For Ni5Pd3 (I4/mmm), the aim was to find the biaxial strain in the (001) plane at which the in-plane stress came to -2.259 GPa, to within 0.200 GPa. This was done by calculations with MEAM, using LAMMPS. Calculations could be performed at -1, -0.5, +0.5 and +1 %, and at these settings alone.

The search began at +1 %, where the value came out at 1.893 GPa.

Because more stretching needs more tensile stress, and the value up to this point was too high, -0.5 % was taken as the next setting. It yielded -1.045 GPa.

By a linear estimate through the last two points, the target lay at about -1.12 %. At -1 %, the nearest setting that could be used, the result was -2.163 GPa.

Since the value was within the tolerance, the search concluded, having required three runs in all.